## The mean nearest-neighbour distance of LaNiHgSi (Cmmm) versus the biaxial strain in the (001) plane, and where it meets the target

Here the goal is a mean nearest-neighbour distance of 2.6183 Å for LaNiHgSi (Cmmm), within 0.0020 Å, and the setting to vary is biaxial strain in the (001) plane. All runs use PBE in the unnamed code. Settings other than -1, 0, +1 and +2 % could not be run, so only those values are covered.

The first run, at 0 %, gives 2.5951 Å.

So far the result is too low, and stretching a crystal usually moves its atoms apart. That points to +2 %, and running it gave 2.6191 Å.

With that, the target is met within tolerance and no further runs are needed.